# A search among crystals of space group P4/mmm for a given mean nearest-neighbour distance

Among 9 crystals of space group P4/mmm, we look for a mean nearest-neighbour distance of 2.71 Å, within 0.02 Å, and run MACE-MPA-0 in MACE on one candidate at a time. Each candidate comes with a known mean atomic mass, listed below.

```
candidate,mean atomic mass (u)
InAs,95
BaPbSO2,82
Na2TaNbO6,42
Ca3ZrTi2O9,30
RbHf2InO6,65
InP2BrO4,40
ScTaSn2O6,56
TaWGe4,109
BaCdO2,70
```

Earlier work on crystals of space group P4/mmm shows the mean nearest-neighbour distance mostly rising together with the mean atomic mass, so candidates with a higher mean atomic mass are expected to have a larger mean nearest-neighbour distance. The search starts with Ca3ZrTi2O9 and yields 2.11 Å. The value falls short, so we move to InAs, with a higher mean atomic mass of 95 u. It returns 2.89 Å. A linear estimate from the last two results suggests a mean atomic mass of about 80 u. Among those left, BaPbSO2 is nearest, at 82 u. Its result is 2.49 Å. The screening stops at this point. For the target of 2.71 Å, the results so far and the guiding rule call for a mean atomic mass between 82 u and 95 u. None of the candidates still untried lies in that interval. Of the crystals computed, InAs comes closest, with 2.89 Å.